Finding the biaxial strain in the (001) plane that gives Zr2HfTiO8 (Immm) the wanted density

At what biaxial strain in the (001) plane does the density of Zr2HfTiO8 (Immm) come to 5.98 g/cm³ (within 0.02 g/cm³)? To find out, we ran PET-MAD-S 1.6+D3(BJ) calculations in UPET 0.3.1. The available settings are -1.6, -0.8, 0, +0.8 and +1.6 %, and no others can be run.

At 0 %, the first calculation gives 6.15 g/cm³. We know that stretching a crystal usually lowers its density. With the current value too high, that points toward +0.8 %, which comes out at 6.07 g/cm³. A linear estimate based on the last two runs lands at about +1.70 %. The run at the nearest setting, +1.6 %, gives 5.99 g/cm³. With that, the result is inside the tolerance and no further runs are needed.

The table below collects every run from this page, in the order they were made.

<table>
<tr><th>strain (%)</th><th>density (g/cm³)</th></tr>
<tr><td>0</td><td>6.15</td></tr>
<tr><td>0.8</td><td>6.07</td></tr>
<tr><td>1.6</td><td>5.99</td></tr>
</table>